This search looks among 8 crystals that contain gallium for a density of 6.657 g/cm³ within 0.100 g/cm³. Each candidate is calculated in turn with PBEsol+D3(BJ) in VASP.

The mean atomic mass is already known for each candidate and is listed below.

```
candidate    structure  mean atomic mass (u)
GaAs          wurtzite                    72
GaSb             I-4m2                    96
GaP        zinc blende                    50
Ga3Sb           I4/mmm                    83
Ga4SeS3           P3m1                    57
AgGaS2           I-42d                    60
GaGe       zinc blende                    71
Cs3GaF6          Fm-3m                    58
```

In earlier results for crystals that contain gallium, mean atomic mass and density mostly rise together: a higher mean atomic mass goes with a higher density. This guides the choice.

Starting with GaP, the calculation gives 4.272 g/cm³. Since the result is too low, Ga3Sb is chosen next for its higher mean atomic mass of 83 u, and it gives 7.002 g/cm³. Since the result is above the target, GaAs is chosen next for its lower mean atomic mass of 72 u. Its result is 5.454 g/cm³. With three runs completed, the search comes to an end without finding the wanted crystal. Both the results and the rule behind the search point to a mean atomic mass between 72 u and 83 u. Among the candidates not yet computed, none has a value in that interval. The best result remains Ga3Sb's, with 7.002 g/cm³.